Which of 11 films that contain arsenic has an electron affinity of 3.807 eV, within 0.030 eV? We calculate the electron affinity with RPBE in GPAW 26.7.0, one candidate at a time. Before these calculations, we relax the crystal structures with PBE. Earlier calculations give the band gap of each candidate:

| candidate | crystal structure | film | band gap (eV) |
|---|---|---|---|
| Ga2AsN(11-20) | P3m1 | 7.3 Å | 0.61 |
| Al5GaAs4P2(010) | Cm | 18.0 Å | 1.05 |
| Ga2AsP(110) | Pmc2_1 | 3.4 Å | 2.16 |
| AlIn2AsP2(11-20) | P3m1 | 6.2 Å | 0.73 |
| Ge15As2N18(0001) | – | 8 Å, As at the surface | 0.89 |
| AlAs(110) | zinc blende | 10.1 Å | 0.86 |
| RbAsF6(11-20) | R-3 | 3.9 Å | 5.43 |
| GaInAsN(11-20) | P3m1 | 7.4 Å | 0.31 |
| GaInAs2(11-20) | P3m1 | 8.4 Å | 1.19 |
| Cd2AsCl(11-20) | P3m1 | 9.0 Å | 0.86 |
| Al3AsP2(100) | Pmn2_1 | 7.9 Å | 1.38 |

Earlier results on films that contain arsenic point to a trend: where the band gap is larger, the electron affinity is mostly smaller. This trend guides the choice.

We begin the search with AlIn2AsP2(11-20) and obtain 4.380 eV.

We need a lower value, so we choose Ga2AsP(110), with a larger band gap of 2.16 eV. Its result is 3.127 eV.

A straight line through the last two results puts the target at a band gap of about 1.38 eV. Of the candidates left, Al3AsP2(100) comes nearest (1.38 eV), and it gives 4.201 eV.

The three runs do not produce a match. We expect the wanted crystal to have a band gap between 1.38 eV and 2.16 eV, based on the results so far and the guiding rule, yet no untried candidate falls between these values. The closest result remains 4.201 eV, for Al3AsP2(100).